Finding the strain along [11-20] under uniaxial stress that sets the volume per atom of LiTaO3 (R3c)

Which strain along [11-20] under uniaxial stress brings the volume per atom of LiTaO3 (R3c) to 10.483 Å³ within 0.010 Å³? Runs with r2SCAN in the unnamed plane-wave code answer this. The search is limited to -1.5, -0.75, 0, +0.75 and +1.5 %. Runs at other settings are not possible.

Starting at +1.5 % yields 10.611 Å³. So far the result is too high. We know that stretching a crystal usually gives it more volume. This points to 0 %, which gives 10.513 Å³. A linear estimate from the last two runs points to about -0.46 %. We run the nearest setting, -0.75 %, and get 10.465 Å³. Neighbouring settings -0.75 % and 0 % bracket the target of 10.483 Å³. Neither result is close enough. The nearer one is -0.75 %, with 10.465 Å³. A straight line between them meets the target at about -0.47 %.

Here are all the runs, in the order they were carried out.

<table>
<tr><th>strain (%)</th><th>volume per atom (Å³)</th></tr>
<tr><td>1.5</td><td>10.611</td></tr>
<tr><td>0</td><td>10.513</td></tr>
<tr><td>-0.75</td><td>10.465</td></tr>
</table>